### Ti3PdSi4 (Pm): setting the in-plane stress by adjusting the biaxial strain in the (001) plane

The aim was an in-plane stress of -3.47 GPa for Ti3PdSi4 (Pm), within 0.40 GPa, by adjusting the biaxial strain in the (001) plane. All runs were PBEsol calculations in VASP 6.6.1. The set-up only allows runs at -2, -1, +1 and +2 %, so I can't check any intermediate values.

To begin with I did a run at +2 % and got 3.75 GPa. So far the value had come out too high. As more stretching needs more tensile stress, the sensible next step was -1 %, and that run gave -1.86 GPa. Drawing a straight line through the last two results gives about -1.9 % for the target. The closest setting I could use was -2 %, and there the result was -3.72 GPa. That falls within the tolerance, so no further runs were needed.